Goal: a band gap of 5.12 eV, within 0.20 eV. Candidates: 13 crystals that contain tin. Method: HSEsol in VASP 6.6.1, one candidate per run. These calculations start from structures relaxed with r2SCAN. Known in advance: the mean atomic mass of each candidate. Here it is:

\begin{tabular}{lrr}
\hline
candidate & structure & mean atomic mass (u) \\
\hline
CsSnIBr2 & P4/mmm & 108 \\
TiSn3S8 & R-3m & 55 \\
SnSb2Te4 & I-4m2 & 125 \\
ZrHfSn2O6 & P4/mmm & 60 \\
Sn4PbTe3S2 & I4mm & 113 \\
Y4Hf3SnO14 & R-3m & 56 \\
TiSn3Se8 & R-3m & 86 \\
InW6Sn & Pm-3 & 167 \\
Sc2GeSnO7 & Cm & 36 \\
Si4Ge5Sn & I-4 & 59 \\
MgSnO2 & P4\_2mc & 44 \\
SiGe5Sn2 & P3m1 & 79 \\
MgSn2TeO6 & Fm-3m & 49 \\
\hline
\end{tabular}

We use a trend from earlier results. In crystals that contain tin, the band gap is mostly smaller when the mean atomic mass is higher.

We start with MgSnO2. The result is 1.70 eV.

The result is below the target. Next: a crystal with a lower mean atomic mass, namely Sc2GeSnO7 (36 u). Result: 5.26 eV.

So the search ends with this crystal, close enough to 5.12 eV.